Among 15 crystals that contain lead, we look for one with a formation energy within 0.09 eV/atom of −0.61 eV/atom. Calculations with r2SCAN in GPAW are run for one candidate at a time.

Each candidate's mean atomic mass is already available, as the table shows.

```
candidate             mean atomic mass (u)
Sr5Pb3 (I4/mmm)                      132.5
GePbC2 (P-4m2)                        76.0
CsPbIF2 (P4/mmm)                     101.0
Cs2SnPbBrCl5 (I4mm)                   84.9
Al2SnPbO6 (I-42m)                     47.6
BaSrPb2O6 (P4/mmm)                    73.5
Cs4GePb3Br12 (Im-3m)                 109.2
Al2SnPbO6 (R32)                       47.6
Zr3SnPb2O9 (P4/mmm)                   63.4
LaAgPbTeO6 (F-43m)                    67.8
Sn2Pb3Se3S2 (Cm)                     116.0
Pb6Te3Se2S (Cm)                      151.3
Ti4AlPbC2 (P-6m2)                     56.2
Cs2CdPbCl6 (P4/mmm)                   79.8
BaZr2PbO6 (Fm-3m)                     62.3
```

The choice is guided by earlier results for crystals that contain lead, in which a higher mean atomic mass mostly comes with a higher formation energy.

The first candidate is CsPbIF2, with a formation energy of −2.07 eV/atom. The value falls short of the target, which points to a crystal with a higher mean atomic mass. Pb6Te3Se2S has 151.3 u, and its calculation gives −0.57 eV/atom. No further crystals need to be checked, since this one is within the tolerance of the target.